On the choice of thickness of a film with (010) faces for a specified electron affinity in Zn2CdO3 (Imm2)

We determine the thickness of a film with (010) faces for which the electron affinity of Zn2CdO3 (Imm2) comes to 5.612 eV, within 0.040 eV, by a sequence of calculations with PBEsol in CP2K. At settings other than 5, 10, 15 and 20 Å, no runs could be done.

Starting at 5 Å, one obtains 4.954 eV.

At the outermost setting the first result falls short of the target. The remaining candidates all lie on one side of it, so 15 Å follows, with the result 5.616 eV. With this value the tolerance is met, and the search is complete.